The search looks among 13 crystals that contain lead for one with a minimum direct gap of 5.292 eV, within 0.200 eV. Each candidate is calculated in turn with PBE0@PBE in GPAW 26.7.0. Structure relaxation was done earlier, with PBE. The mean atomic mass is already available for each candidate. It is shown in the table.

```
candidate                  mean atomic mass (u)
Pb8Te3Se4S (P3m1)                           149
CsSnPbI5 (Fmmm)                             137
PbS (rock salt)                             120
Rb6PbO5 (I4mm)                               67
ZnCdPb6Se8 (P2/m)                           128
SnPbO3 (cubic perovskite)                    75
ZrAl2PbO6 (R32)                              45
CaHgPbSe3 (P-6)                             114
TaPb2BiO6 (Amm2)                             90
Ga2PbO4 (Cc)                                 59
Ba3Nb2PbO9 (P6_3/mmc)                        63
ZnPbTeSe (P3m1)                             120
CaZr2PbO6 (Pmm2)                             53
```

Among crystals that contain lead, a higher mean atomic mass mostly goes with a smaller minimum direct gap, according to earlier results. The search made use of this. The first calculation, for CaHgPbSe3, gives 1.593 eV. This lies below the target. A lower mean atomic mass is needed. ZrAl2PbO6 has 45 u and gives 5.198 eV. This crystal is the one sought. The search needed two runs in total.